## Finding a crystal with a chosen effective hole mass among crystals of two elements

Among 15 crystals of two elements, we want one whose effective hole mass comes to 0.64 mₑ, within 0.06 mₑ. The calculations use r2SCAN+rVV10 in VASP, one candidate at a time. A different method, r2SCAN+D3(BJ), was used earlier to relax the crystal structures.

Each candidate's band gap is known from earlier calculations, as shown in this table:

| candidate | band gap (eV) |
|---|---|
| SiSe2 (Ibam) | 2.020 |
| As2Se3 (Pnma) | 0.870 |
| SiS2 (Ibam) | 3.104 |
| InS (P6_3/mmc) | 1.262 |
| SI (Aea2) | 1.419 |
| HgO (P3_221) | 1.391 |
| GeS2 (Ibam) | 2.211 |
| SnO (Pmn2_1) | 1.637 |
| WS2 (P6_3/mmc) | 1.101 |
| MgO (rock salt) | 5.837 |
| WSe3 (P4/ncc) | 0.582 |
| As2Te3 (Pnma) | 0.315 |
| SiBr4 (P2_1/c) | 4.619 |
| BiCl (C2/m) | 0.704 |
| BiBr (C2/m) | 0.829 |

To choose well, we use what earlier results show for crystals of two elements, namely that a larger band gap mostly comes with a larger effective hole mass.

We begin with BiBr, and the result is 0.45 mₑ. Too low. So we look for a larger band gap and choose InS, at 1.262 eV. Its result is 0.34 mₑ. This time the rule of thumb did not work: the result for InS moved away from the target. Other things besides the band gap matter, and the search goes on. To bring the value up, we go to a crystal with a larger band gap: GeS2, at 2.211 eV. This gives 1.85 mₑ. The linear estimate from the last two results is a band gap of about 1.451 eV. Among those left, SI is nearest at 1.419 eV, and its result is 0.64 mₑ. This crystal meets the target of 0.64 mₑ, so no more candidates need to be checked. In total the search took four runs.